Exercise: at which strain along [100] under uniaxial stress does the volume per atom of NbW7 (P-4m2) reach 16.23 Å³, within 0.01 Å³? We answer this with calculations using PBEsol in CP2K. A calculation is possible at -0.8, 0, +0.8 and +1.6 %, but at no other setting.

The first run is at 0 %. It gives 16.15 Å³. We have a value that is too low. It is known that stretching a crystal usually gives it more volume. This points to +0.8 % as the next setting. That run gives 16.23 Å³. This meets the target of 16.23 Å³ within the tolerance. The search took two runs.